Reaching a set volume per atom in Al2GaIn4P7 (R3m) by varying the pressure

The question is which pressure gives Al2GaIn4P7 (R3m) a volume per atom of 23.71 Å³, to within 0.03 Å³. I answered it with PBE calculations in SIESTA 5.4.2. Runs are only available at 0, 0.5, 1 and 2 GPa.

Starting at 0 GPa: 24.37 Å³.

Pressure lowers the volume per atom. With the current value too high, that points to 1 GPa, and the run there gives 24.02 Å³.

A straight line through the last two runs reaches the target at about 1.89 GPa. The nearest available setting is 2 GPa, which gives 23.69 Å³.

That meets the target of 23.71 Å³ within the tolerance, so no further runs are needed.

The runs described above, in order:

```
pressure (GPa)  volume per atom (Å³)
0                              24.37
1                              24.02
2                              23.69
```